The question is which of 10 crystals that contain nitrogen has a mean nearest-neighbour distance of 2.215 Å, to within 0.020 Å. To answer it, we calculate the mean nearest-neighbour distance candidate by candidate, using r2SCAN in the unnamed plane-wave code. Here is the mean atomic mass of each candidate, which is already known:

| candidate | mean atomic mass (u) |
|---|---|
| Hf3Ti4N7 (C2/m) | 58.9 |
| Hf3W3C2N4 (P321) | 97.3 |
| AgTeCN (R3m) | 65.4 |
| ScIn2BN4 (P3m1) | 42.7 |
| In5As4N (R3m) | 88.8 |
| ZnGeN2 (P3m1) | 41.5 |
| In4As2PN (R3m) | 81.8 |
| Hf2CN (Pmmn) | 95.7 |
| Ga2In3N5 (Imm2) | 55.4 |
| YScAl2In4N8 (Fmm2) | 47.4 |

Earlier results for crystals that contain nitrogen show that those with a higher mean atomic mass mostly have a larger mean nearest-neighbour distance. We use this to guide our choice.

First we calculate Ga2In3N5 and get a mean nearest-neighbour distance of 2.015 Å.

That is too low, so next we try a crystal with a higher mean atomic mass: AgTeCN, whose mean atomic mass is 65.4 u. It gives 1.657 Å.

This time the rule of thumb did not work: the result for AgTeCN moved away from the target. Other things besides the mean atomic mass matter, and the search goes on. Since the result is too low, the next candidate should have a higher mean atomic mass. We take Hf3W3C2N4 (97.3 u) and get 2.209 Å.

That is the crystal we wanted. The search ends here.